Here the task was to find, among 17 crystals of space group Pmm2, a crystal with a minimum optical phonon frequency of 28.0 cm⁻¹ (tolerance 3.0 cm⁻¹). We worked through them one by one with LDA calculations in CP2K 2026.2.

The mean atomic mass of every candidate was already known and was listed as follows.

| candidate | mean atomic mass (u) |
|---|---|
| BAsC2 | 27.44 |
| CdPbSeS | 107.66 |
| CdHgSeS | 106.01 |
| AlInSbAs | 84.62 |
| AlBSbAs | 58.62 |
| GaIn3As2P2 | 78.25 |
| HgPb3Te3S | 154.63 |
| Cr2BiIBr2 | 99.95 |
| Al4SbAsP2 | 45.82 |
| Si2GeSn | 61.88 |
| GaIn3Sb2As2 | 100.94 |
| InBSbAs | 80.58 |
| Si7Ge | 33.65 |
| Ga4AsP3 | 55.84 |
| ZnSn3O4 | 60.69 |
| Cr2SbIBr2 | 85.41 |
| InBAsP | 57.88 |

We relied on a trend from earlier results for crystals of space group Pmm2: a higher mean atomic mass mostly came with a lower minimum optical phonon frequency.

Our first calculation was for Ga4AsP3 and gave a minimum optical phonon frequency of 74.9 cm⁻¹.

That was too high, so the next crystal had a higher mean atomic mass. It was InBSbAs, with 80.58 u, and it gave 44.2 cm⁻¹.

From the last two results, a straight line gave about 93.63 u as the mean atomic mass to aim for. Among the remaining crystals Cr2BiIBr2 was closest, at 99.95 u, and it gave 47.1 cm⁻¹.

The result for Cr2BiIBr2 moved away from the target, against the rule of thumb, so mean atomic mass was not all that mattered. We went on with the search. With the result above the target, we chose CdHgSeS, which had a higher mean atomic mass at 106.01 u, and got 29.3 cm⁻¹.

This was the crystal we wanted, so we stopped there.